**Sulfur-doped crystals: selection by substitution energy**

Among 8 sulfur-doped crystals, a crystal with a substitution energy of 1.171 eV, to within 0.200 eV, was sought. Candidates were calculated one after another with MACE-MPA-0, using MACE.

The table below gives the distance to the site's neighbours of every candidate, as known from previous calculations.

<table>
<tr><th>candidate</th><th>crystal structure</th><th>defect</th><th>mean distance to neighbours (Å)</th></tr>
<tr><td>Ca2InN</td><td>Cmcm</td><td>S-doped, cell of 32 atoms</td><td>2.705</td></tr>
<tr><td>Sc8P3I3</td><td>C2/m</td><td>S-doped, cell of 28 atoms</td><td>2.515</td></tr>
<tr><td>Zr2HfTiO8</td><td>I-42m</td><td>S-doped, cell of 24 atoms</td><td>2.469</td></tr>
<tr><td>YSc3AlN5</td><td>R3m</td><td>S-doped, cell of 30 atoms</td><td>2.509</td></tr>
<tr><td>Sr3Ti2O7</td><td>I4/mmm</td><td>S-doped, cell of 48 atoms</td><td>2.326</td></tr>
<tr><td>Zr4O</td><td>Pm-3m</td><td>S-doped, cell of 35 atoms</td><td>2.471</td></tr>
<tr><td>Mg6SnPbO2</td><td>Fm-3m</td><td>S-doped, cell of 30 atoms</td><td>2.456</td></tr>
<tr><td>La2MgHfO6</td><td>P2_1/c</td><td>S-doped, cell of 40 atoms</td><td>2.360</td></tr>
</table>

Earlier work on sulfur-doped crystals had shown a general tendency for a larger distance to the site's neighbours to accompany a lower substitution energy, and the search followed this tendency.

The first candidate was S-doped Zr4O, whose substitution energy came out as 3.360 eV. The value lay above the target, so the search moved to a larger distance to the site's neighbours. For S-doped Sc8P3I3, with 2.515 Å, the calculation gave -2.954 eV. As the value fell short of the target, the next candidate was S-doped YSc3AlN5, whose distance to the site's neighbours was smaller at 2.509 Å. The result was 0.723 eV. After three runs, the search was closed without a result. The rule that guided it, applied to the values already obtained, called for a distance to the site's neighbours between 2.471 Å and 2.509 Å. No candidate that remained untried fell within these bounds, and the nearest value found was 0.723 eV, for S-doped YSc3AlN5.